The aim is to find the pressure at which K2LuAgCl6 (Fm-3m) has a density of 3.40 g/cm³, within 0.02 g/cm³. Each run is a PBE calculation in the unnamed plane-wave code. Only the settings 0, 1, 2 and 4 GPa are available for runs.

Starting at 0 GPa gives 3.19 g/cm³. The current value is too low. Since pressure raises the density, the next run uses 1 GPa, which gives 3.30 g/cm³. The last two results, joined by a straight line, reach the target at about 1.9 GPa. At 2 GPa, the nearest available setting, the result is 3.40 g/cm³. This matches the target within tolerance. Three runs in total.